Fermi velocity of CrSe (wurtzite) and the strain along [0001] under uniaxial stress required for a given value

The task is to find the strain along [0001] under uniaxial stress at which CrSe (wurtzite) has a Fermi velocity of 2.955 ×10⁵ m/s, to within 0.007 ×10⁵ m/s. The answer is sought through PBE calculations in ABINIT. The settings open to calculation are restricted to -2, -1, 0, +1 and +2 %.

The search begins at -1 %, which gives 2.840 ×10⁵ m/s. The value falls short of the target. As one run does not reveal the direction, -2 % is tried next, giving 2.820 ×10⁵ m/s.

The change moved away from the target, and +1 %, in the opposite direction, is tried next, giving 2.910 ×10⁵ m/s. From the last two runs, a linear estimate puts the target at about +2.5 %. At +2 %, the nearest setting to this, the result is 2.958 ×10⁵ m/s. That result lies within the tolerance, and the search is complete.